Among 13 mercury-doped crystals, I looked for a change in volume per atom of 0.96 % to within 0.20 %, calculating one candidate at a time with PET-OMat-S+D3(BJ) in UPET 0.3.1.

Before choosing, it helps to look at the distance to the site's neighbours of the candidates, which earlier calculations have already supplied. The table below gathers them.

| candidate | crystal structure | defect | mean distance to neighbours (Å) |
|---|---|---|---|
| Al6GaP7 | Cm | Hg-doped, cell of 42 atoms | 2.52 |
| Ga2TeSe | P-6m2 | Hg-doped, cell of 32 atoms | 2.76 |
| LiCdPO4 | C2 | Hg-doped, +1.6% biaxial strain in the (110) plane, cell of 35 atoms | 2.28 |
| InGaZnO4 | R3m | Hg-doped, cell of 28 atoms | 2.17 |
| Al2SeS | P-6m2 | Hg-doped, cell of 32 atoms | 2.60 |
| InAlN2 | P3m1 | Hg-doped, cell of 36 atoms | 2.33 |
| ZnCN2 | I-42d | Hg-doped, cell of 48 atoms | 2.29 |
| SrLaAlO4 | I4mm | Hg-doped, cell of 35 atoms | 2.23 |
| GaInTeSe | P-6m2 | Hg-doped, cell of 32 atoms | 2.83 |
| InCuO2 | R-3m | Hg-doped, cell of 28 atoms | 2.37 |
| GaIn3Se3S | P3m1 | Hg-doped, −1.6% biaxial strain in the (0001) plane, cell of 32 atoms | 2.70 |
| AlGa2InAs4 | R3m | Hg-doped, cell of 48 atoms | 2.62 |
| GaIn2AsP2 | Cm | Hg-doped, cell of 36 atoms | 2.56 |

Earlier results for mercury-doped crystals show that those with a larger distance to the site's neighbours mostly have a smaller change in volume per atom, and I used this to guide my choice.

First up is Hg-doped GaIn3Se3S, with a change in volume per atom of −0.32 %. Falling short of the target, I turned to a crystal with a smaller distance to the site's neighbours, Hg-doped Al6GaP7 at 2.52 Å. It gives 1.06 %. So this is the crystal the search was meant to find.